Here we search for the biaxial strain in the (001) plane that brings the density of ZrTi3Si4 (Pm) to 4.63 g/cm³, to within 0.01 g/cm³. Each trial is a calculation with PET-MAD-S 1.6 in UPET. Only -1, -0.5, 0, +0.5 and +1 % are available as settings for the runs, and any answer must be chosen from among them.

At -1 %, the starting point of the search, the result is 4.68 g/cm³. Since the result so far is too high and since stretching a crystal usually lowers its density, the sensible next step is -0.5 %. Running it gives 4.65 g/cm³. Using a straight line through the last two points, we estimate that the target lies at about -0.17 %. The run at 0 %, the nearest available setting, yields 4.62 g/cm³. The result lies within the tolerance, which means the search is finished. Reaching 4.63 g/cm³ took three runs.

The following table sums up each run discussed so far, starting with the earliest.

| strain (%) | density (g/cm³) |
|---|---|
| -1 | 4.68 |
| -0.5 | 4.65 |
| 0 | 4.62 |